At which pressure does the density of Ca2TiVO6 (P4/mmm) reach 4.22 g/cm³, within 0.01 g/cm³? We answer this with a series of PBEsol calculations in the unnamed plane-wave code. Only the settings 0, 1.5, 3, 4.5 and 6 GPa were available for the calculations, and any answer must be drawn from them.

A first calculation at 0 GPa gives 4.16 g/cm³. The value so far was too low. Because pressure raises the density, the next run used 3 GPa, which gave 4.22 g/cm³. That is close enough to the target of 4.22 g/cm³, and the search is complete after two runs.